## Finding the biaxial strain in the (001) plane that gives AlIn3Cu4O8 (C2/m) a target volume per atom

Runs with PBEsol in VASP are used to find the biaxial strain in the (001) plane at which the volume per atom of AlIn3Cu4O8 (C2/m) equals 12.66 Å³ within 0.02 Å³. Calculations are available only at the following settings: -1.5, -0.75, 0, +0.75 and +1.5 %.

We start at 0 % and obtain 12.75 Å³. So far the result is too high. It is known that stretching a crystal usually gives it more volume. The search therefore continues with -0.75 % and obtains 12.65 Å³.

The search is complete, since the result now meets the target of 12.66 Å³ within the tolerance. It used two runs. Interpolating between the runs puts the exact value of 12.66 Å³ at about -0.675 %.